Finding the right strain along [0001] under uniaxial stress for the density of ZnS (P6_3mc)

The question was at which strain along [0001] under uniaxial stress the density of ZnS (P6_3mc) reaches 4.101 g/cm³, to within 0.005 g/cm³. I've tried to answer it with PBE calculations in VASP 6.6.1. The calculations can only be run at -4.5, -3, -1.5 and 0 %.

I started at 0 %, which gave 4.008 g/cm³. So far the value had come out too low. As stretching a crystal usually lowers its density, the sensible next step was -1.5 %, and that run gave 4.040 g/cm³.

Going by a straight line through the two most recent runs, the target should lie near -4.4 %. I used the nearest available setting, -4.5 %, which gave 4.103 g/cm³. That falls within the tolerance, so no further runs were needed.